The question: at which pressure does the lattice parameter c of BeAl (WC type) reach 3.90 Å, within 0.01 Å? We answer it with LDA calculations in Quantum ESPRESSO 7.5. The available settings are 0, 2, 4, 6 and 8 GPa. No other values can be run.

The first run is at 0 GPa. It gives 3.92 Å. So far the value is too high. Physics helps here: pressure usually shortens the lattice parameters. The next run therefore uses 2 GPa and gives 3.90 Å. Close enough. The search stops after two runs.